Which of 12 crystals of space group R3m has a minimum direct gap of 1.0 eV, within 0.1 eV? The minimum direct gap is calculated for one candidate at a time, with LDA in SIESTA 5.4.2. Structure relaxation was done earlier, with PBEsol. The table below gives the known mean atomic mass of every candidate.

| candidate | mean atomic mass (u) |
|---|---|
| Zr2HfTiO8 | 44.7 |
| ScZnAlO4 | 28.8 |
| Y2ScInN4 | 49.2 |
| Al3Ga4N7 | 32.7 |
| Al2SbAs | 62.7 |
| K2TaNbO6 | 44.8 |
| Mg4Cd3Se3S4 | 57.1 |
| TiSiC2 | 25.0 |
| AlGa6As7 | 69.3 |
| Ga3In2N5 | 50.9 |
| Cs2TeI3Cl3 | 97.8 |
| Al3Ga2N5 | 29.0 |

Earlier results for crystals of space group R3m show that those with a higher mean atomic mass mostly have a smaller minimum direct gap. This trend guided the choice of candidates.

1. First, Zr2HfTiO8 is tried. It gives a minimum direct gap of 2.1 eV.
2. The result is above the target. So the next candidate has a higher mean atomic mass: Al2SbAs, at 62.7 u. It gives 0.4 eV.
3. A straight line through the two latest results points to a mean atomic mass near 56.3 u. Mg4Cd3Se3S4 has a mean atomic mass of 57.1 u, the closest among those left. The result is 1.3 eV.

Of the values computed in three runs, the one for Mg4Cd3Se3S4 (1.3 eV) came closest. By those results and the search rule, the wanted crystal should have a mean atomic mass between 57.1 u and 62.7 u. No untried candidate falls there, so the search ends without a result.